Goal: find, among 12 crystals that contain nitrogen, a crystal with a Debye temperature of 227 K, within 10 K. We run MACE-MPA-0 in MACE 0.3.16 on one candidate at a time.

For guidance, this is the known mean atomic mass of each candidate:

| candidate | mean atomic mass (u) |
|---|---|
| Zr5SnN8 (R-3m) | 49.06 |
| ZrRuN2 (P4/mmm) | 55.08 |
| In3SbN2 (Imm2) | 82.37 |
| ZrHf2C2N (P-3m1) | 81.04 |
| Mn6Hg2CN (P4/mmm) | 75.68 |
| ScAlB2N4 (P1) | 18.70 |
| ZnSiN2 (P3m1) | 30.37 |
| HfTi2V2N5 (R3m) | 44.61 |
| Li5MoAs2N (P4/mmm) | 32.72 |
| ZrTi2NbN4 (P4mm) | 41.99 |
| YSc2N3 (P-3m1) | 36.81 |
| NbCr2WN2 (P4/nmm) | 68.13 |

So to pick the next candidate, we lean on what earlier results show for crystals that contain nitrogen: those with a higher mean atomic mass mostly have a lower Debye temperature.

Starting with ZnSiN2, the result is 648 K. Too high. Next is In3SbN2, whose mean atomic mass is higher at 82.37 u, and it gives 229 K. So the search stops here: this crystal is the one, found after two runs.